For TaMo7 (C2/m), the lattice parameter b is to reach 8.85 Å, within 0.01 Å. The pressure needed for this is found with PET-OMAD-S calculations in UPET. Runs are available only at 0, 4, 8 and 16 GPa.

At 0 GPa, the first run gives 8.89 Å. So far the value is too high. It is known that pressure usually shortens the lattice parameters. The search therefore moves to 8 GPa, which gives 8.81 Å.

A linear estimate from the last two runs puts the target near 4.0 GPa. The closest available setting is 4 GPa, which gives 8.85 Å. The result is close enough to the target. The search took three runs.